Among 10 crystals that contain aluminium, which one has a lattice thermal conductivity at 300 K of 28.3 W/(m K), within 3.0 W/(m K)? We calculate the lattice thermal conductivity at 300 K one candidate at a time with PBEsol in GPAW. To start with, this is the Debye temperature of each candidate from earlier calculations:

```json
[
  {"candidate": "Al2InAs3", "structure": "I-4m2", "elastic Debye temperature (K)": 318},
  {"candidate": "AlGa2As3", "structure": "I-4m2", "elastic Debye temperature (K)": 343},
  {"candidate": "HgAl2Se4", "structure": "I-4", "elastic Debye temperature (K)": 219},
  {"candidate": "AlInP2", "structure": "R3m", "elastic Debye temperature (K)": 375},
  {"candidate": "AlBO3", "structure": "R-3c", "elastic Debye temperature (K)": 1040},
  {"candidate": "InAlN2", "structure": "P3m1", "elastic Debye temperature (K)": 516},
  {"candidate": "AlB2AsP2", "structure": "I-4m2", "elastic Debye temperature (K)": 677},
  {"candidate": "Al4SbAs3", "structure": "I-42m", "elastic Debye temperature (K)": 349},
  {"candidate": "Ga3AlAs4", "structure": "P-43m", "elastic Debye temperature (K)": 339},
  {"candidate": "Al2GaAs3", "structure": "I-4m2", "elastic Debye temperature (K)": 360}
]
```

So, going by earlier results for crystals that contain aluminium, a higher Debye temperature mostly means a higher lattice thermal conductivity at 300 K, and that is how the candidate is chosen.

We start with Al2GaAs3, and its lattice thermal conductivity at 300 K comes out as 35.6 W/(m K). The result is too high, so a crystal with a lower Debye temperature comes next: Ga3AlAs4, with a Debye temperature of 339 K. It gives 28.5 W/(m K). With 28.5 W/(m K), Ga3AlAs4 meets the target of 28.3 W/(m K). The search took two runs.